Which share of Al replaced by Sc yields a lattice parameter a of 3.442 Å (within 0.020 Å) for InAlN2 (P3m1)? We answer with PET-MAD-S 1.6 calculations in UPET 0.3.1. Runs are possible at 0, 33.3, 66.7 and 100 %, and at no other setting.

A first run at 0 % returns 3.304 Å.

Since the first run sits at the end of the range and falls short, the next step goes the only way left. We try 66.7 % and obtain 3.474 Å.

The runs at 0 % and 66.7 % bracket the target. We try 33.3 % in between and obtain 3.385 Å.

Neither 33.3 % nor 66.7 % gives a result within the tolerance, although the target 3.442 Å lies between them and no setting exists in between. The best available choice is 66.7 %, with 3.474 Å. A linear estimate puts the target near 55 %.